The question here is at which biaxial strain in the (0001) plane the density of InCuO2 (R-3m) reaches 6.65 g/cm³, to within 0.01 g/cm³. We answer it with PBEsol calculations in VASP. Keep in mind that the search is limited to the settings -3, -2, -1 and 0 %, because runs can only be carried out at these.

At 0 %, the starting point, the calculation yields 6.38 g/cm³. The result so far is too low. Since stretching a crystal usually lowers its density, the next setting should lie on the side that corrects this, so we ran -2 %, which gave 6.56 g/cm³. The last two runs define a straight line, and it meets the target at about -3.0 %. Since -3 % is the nearest setting we can use, we run there and find 6.65 g/cm³. That is close enough to the target of 6.65 g/cm³, and no further runs were needed. In total the search took three runs.